To find a crystal among 14 crystals that contain indium with a maximum zone-centre phonon frequency without LO shift of 280.06 cm⁻¹, within 20.00 cm⁻¹, the candidates were calculated one by one with SevenNet-l3i5+D3(BJ), using SevenNet 0.13.0.

Earlier calculations had provided the mean nearest-neighbour distance for every candidate. These values are given in the following table.

| candidate | mean nearest-neighbour distance (Å) |
|---|---|
| InSbTeSe2 (R3m) | 2.82 |
| In4GeO8 (C2/m) | 2.02 |
| GaInSe2 (R3m) | 2.56 |
| In2SeS (P-6m2) | 2.59 |
| InBN2 (P-4m2) | 1.78 |
| In2O3 (R3m) | 2.14 |
| GaInTe2 (P6_3mc) | 2.70 |
| AlInAs2 (P-4m2) | 2.52 |
| GaIn5Se6 (Cm) | 2.61 |
| ScIn3O6 (R3) | 2.11 |
| Sc3InO6 (R3) | 2.07 |
| YSc2In3N6 (C2/m) | 2.28 |
| ScZnInO4 (R3m) | 2.04 |
| Al3In2As5 (C2) | 2.50 |

Among crystals that contain indium, earlier results had shown that a larger mean nearest-neighbour distance was mostly accompanied by a lower maximum zone-centre phonon frequency without LO shift. I used this to choose the next candidate.

Starting with In2O3, the maximum zone-centre phonon frequency without LO shift was found to be 579.66 cm⁻¹.

This was too high, so a crystal with a larger mean nearest-neighbour distance was tried next: In2SeS, with a mean nearest-neighbour distance of 2.59 Å. It gave 274.17 cm⁻¹.

With this result the crystal being looked for had been found, after two runs.